Matching a target minimum direct gap in BaTiO3 (R3m) by varying the shear strain between [0001] and [11-20]

The task is set for BaTiO3 (R3m). At which shear strain between [0001] and [11-20] does its minimum direct gap come to 4.76 eV, within 0.01 eV? Calculations with G0W0@LDA in ABINIT 10.8.3 are used to answer this. Relaxation of the structures was done beforehand, with PBE. Runs are possible only at 0, +1.5, +3 and +4.5 %.

A first run at 0 % gives 4.79 eV. Too high a value was returned by the first run. That run had been made at an extreme setting. For this reason the remaining candidates all lie on one side, and +1.5 % is taken next. The result is 4.76 eV. This is within the tolerance, and the search ends.